**Which share of C replaced by Ge brings SnC (zinc blende) to the set density**

Goal: find the share of C replaced by Ge at which the density of SnC (zinc blende) reaches 5.8 g/cm³, within 0.1 g/cm³. Calculations with PET-OMAD-S in UPET 0.3.1 answer this. The settings open to us are limited to 0, 25, 50, 75 and 100 %.

Run one is at 50 % and gives 6.2 g/cm³.

Too high. With one point the direction is unknown, so the next run is at 75 %, giving 5.9 g/cm³.

This is within the tolerance, so the search ends.